This search determines the pressure that brings the mean nearest-neighbour distance of Mg2ZnCdS4 (P4mm) to 2.5277 Å, within 0.0020 Å. Calculations use PBEsol and are performed in VASP. Runs are available only at the following settings: 0, 1.5, 3 and 4.5 GPa.

Run 1, at 1.5 GPa: 2.5391 Å. Because pressure usually brings the atoms closer together, and the value obtained so far is too high, the search moves to 4.5 GPa. This run gives 2.5148 Å. From a linear estimate the target lies at about 2.9 GPa. At 3 GPa, the nearest available setting, the value is 2.5265 Å. The tolerance is met. No further runs are made.